**Search for a specified effective electron mass in crystals that contain oxygen**

Which of 10 crystals that contain oxygen has an effective electron mass of 0.586 mₑ, within 0.030 mₑ? We answer this by calculating the effective electron mass of one candidate after another with LDA in Quantum ESPRESSO.

The minimum direct gap of each candidate is known from earlier calculations and is listed below.

| candidate | minimum direct gap (eV) |
|---|---|
| NaScO2 (R-3m) | 4.7 |
| La2MgGeO6 (R-3) | 4.5 |
| ZrO2 (fluorite) | 3.8 |
| Sc2Cd3SiO8 (Cm) | 1.3 |
| Ga2Cd3SiO8 (Cm) | 0.8 |
| K2O (antifluorite) | 2.7 |
| KYO2 (R-3m) | 4.1 |
| RbLiO (P6_3/mmc) | 2.6 |
| TaAgO3 (cubic perovskite) | 2.2 |
| HfGeO4 (P6_3mc) | 4.6 |

Earlier results for crystals that contain oxygen show that those with a larger minimum direct gap mostly have a larger effective electron mass. This guides the choice of candidates.

For NaScO2, the first candidate, the effective electron mass comes out as 1.042 mₑ. To lower the result, we select K2O, with a smaller minimum direct gap of 2.7 eV. Its value is 0.390 mₑ. Since the result falls short of the target, the next candidate has a larger minimum direct gap. This is ZrO2 (3.8 eV), which gives 0.732 mₑ. The search ended without a match. The results so far and the rule that guided the search place the wanted crystal at a minimum direct gap between 2.7 eV and 3.8 eV, but none of the untried candidates falls in that range. The closest value came from ZrO2, at 0.732 mₑ.